Which of the crystals that contain germanium has the wanted mean nearest-neighbour distance

Problem: which of the 14 crystals that contain germanium has a mean nearest-neighbour distance of 2.57 Å, to within 0.04 Å? The mean nearest-neighbour distance is calculated with r2SCAN in GPAW, one candidate at a time.

Known values of mean atomic mass for the candidates:

| candidate | mean atomic mass (u) |
|---|---|
| Si2Ge11Sn3 (Pm) | 75.70 |
| Si2GeSn (P-4m2) | 61.88 |
| Ge2PbTe2Se (P3m1) | 114.44 |
| LiInGe (half-Heusler) | 64.80 |
| ZrSi5Ge4C2 (Cm) | 45.52 |
| GePb3C2 (P6_3mc) | 119.71 |
| SiGeO4 (Pnc2) | 27.45 |
| In2Ge (antifluorite) | 100.76 |
| Si3GeSn2N8 (Pm) | 36.17 |
| HfSiGeO6 (P2) | 41.69 |
| SiGe5 (I-4m2) | 65.21 |
| PtGe2 (Pnnm) | 113.45 |
| Zn2GeSnP4 (I-4) | 55.75 |
| CdCu2GeS4 (Pmn2_1) | 55.05 |

We are guided by earlier results for crystals that contain germanium: where the mean atomic mass is higher, the mean nearest-neighbour distance is mostly larger as well.

Candidate 1 is SiGeO4, with a mean nearest-neighbour distance of 1.78 Å. Since the value falls short of the target, we choose a higher mean atomic mass: In2Ge (100.76 u), which gives 2.95 Å. Linearly, the target corresponds to a mean atomic mass of about 76.95 u. Among the remaining crystals, Si2Ge11Sn3, with 75.70 u, is nearest. It gives 2.47 Å. Conclusion: the search, which took three runs, did not turn up a suitable crystal. By the guiding rule and the values obtained, the mean atomic mass ought to lie between 75.70 u and 100.76 u. No untried candidate is in that range. The result nearest to it came from Si2Ge11Sn3, at 2.47 Å.